Goal: find, among 15 crystals that contain selenium, a crystal with an electronic permittivity of 3.375, within 0.200. We run PBEsol in VASP 6.6.1 on one candidate at a time.

Here is the minimum direct gap of each candidate, from earlier calculations:

\begin{tabular}{lrr}
\hline
candidate & structure & minimum direct gap (eV) \\
\hline
BeCu2SiSeS3 & Cm & 1.305 \\
CdSeO4 & Pmn2\_1 & 2.198 \\
Sr4Te3Se & Pm-3m & 1.641 \\
Cs2HgSe2 & Pbam & 1.894 \\
NbAg3Te3Se & R3m & 1.491 \\
Mg6TeSeO12 & R-3 & 2.839 \\
RbBiSe2 & R-3m & 1.425 \\
Be2TeSe & P-4m2 & 1.699 \\
MgSe & P4\_2/mnm & 2.506 \\
Cs2CdSe2O6 & R-3m & 3.864 \\
Ga4SeS3 & Pm & 1.942 \\
Mg2Cd2Te3Se & C2 & 1.366 \\
ZnPbTeSe & R3m & 1.317 \\
VCu3Se4 & P-43m & 1.214 \\
ZnBe3SeS3 & R3m & 2.610 \\
\hline
\end{tabular}

Looking at earlier results for crystals that contain selenium, we see that a larger minimum direct gap usually comes with a lower electronic permittivity. That tells us where to look.

1. First up is VCu3Se4: 8.770.
2. Too high. Next is Mg6TeSeO12, whose minimum direct gap is larger at 2.839 eV, and it gives 3.409.

That's within the tolerance of the target, so we have found our crystal.